Biaxial strain in the (0001) plane needed for a target density of Y2C (R-3m)

This search varies the biaxial strain in the (0001) plane for Y2C (R-3m). The target density is 4.642 g/cm³, within 0.010 g/cm³. Each run is a calculation with PBE in SIESTA 5.4.2. Only the settings -3, -2, -1 and 0 % can be computed.

First run at 0 %. Result: 4.567 g/cm³. Result so far: too low. From physics, stretching a crystal usually lowers its density. The search therefore continues with -2 %, which gives 4.717 g/cm³. A straight line through the last two runs reaches the target at about -1.0 %. The nearest available setting is -1 %. It gives 4.641 g/cm³. This matches 4.642 g/cm³ within the tolerance. The search stops after three runs.